**How the isotropic strain controls the energy above the undeformed crystal of TiO2 (rutile)**

For TiO2 (rutile), where does the energy above the undeformed crystal hit 51 meV/atom, to within 2 meV/atom, as we vary the isotropic strain? We find out with PBE in the unnamed plane-wave code. Now, runs can be done at +0.6, +1.2, +1.8 and +3 %, but not at any other setting.

First we try +1.8 %. That gives 19 meV/atom. The value so far is too low, and since the energy rises as the crystal is deformed further, the next setting to try is +3 %, which gives 51 meV/atom. This lands close enough to 51 meV/atom, so we are done after two runs.